Finding the strain along [1-100] under uniaxial stress that gives InGaZnO4 (R3m) a target transverse strain

For InGaZnO4 (R3m), we search for the strain along [1-100] under uniaxial stress that gives a transverse strain of -0.494 % within 0.050 %, using r2SCAN in the unnamed code. Runs exist only at the following settings: -1.5, -0.75, +0.75 and +1.5 %.

The search begins at -0.75 %, which gives 0.264 %.
The current value is too high, and a crystal that is stretched in one direction usually shrinks across it. The search therefore continues with +0.75 %, where it finds -0.261 %.
A straight line through the last two runs reaches the target at about +1.42 %. The nearest available setting is +1.5 %, which gives -0.519 %.
This lies within the tolerance, so the search stops.